This search covers 10 crystals of space group P2 that contain oxygen. The target is a minimum direct gap of 4.214 eV, within 0.100 eV, and each candidate gets its own PBE run in VASP.

For each candidate, the volume per atom is known from earlier calculations:

```
candidate    volume per atom (Å³)
LaYTa2O8                    13.35
SiGeCO6                     12.50
MgHfTa2O8                   11.84
MgZnTe2O8                   11.57
Lu2TaNbO8                   12.24
CaHfTa2O8                   12.70
AlCuW2O8                    10.71
Zr3SiGe2O12                 20.01
SiGe2PbO8                   10.23
ScCuW2O8                    11.75
```

For crystals of space group P2 that contain oxygen, those with a larger volume per atom mostly have a larger minimum direct gap. We use this to choose the next candidate.

The first candidate is MgZnTe2O8. Its minimum direct gap comes out as 1.258 eV. That falls short. A larger volume per atom should help, so we take LaYTa2O8 with 13.35 Å³. It yields 4.168 eV. That matches 4.214 eV. The search ends after two runs.